### Dependence of the effective hole mass of RbI (rock salt) on pressure

For RbI (rock salt), the pressure was sought at which the effective hole mass equalled 0.93 mₑ to within 0.01 mₑ. The effective hole mass was calculated with PBEsol using VASP 6.6.1. No settings other than 0, 1, 2 and 4 GPa could be used for the runs.

The search began at 0 GPa, where the result was 1.05 mₑ.

Because the opening run sat at an extreme of the range and its result exceeded the target, the search continued from the one side left open. Setting 1 GPa was tried next and yielded 0.94 mₑ. The search was completed at 1 GPa, where the value of 0.94 mₑ met the target.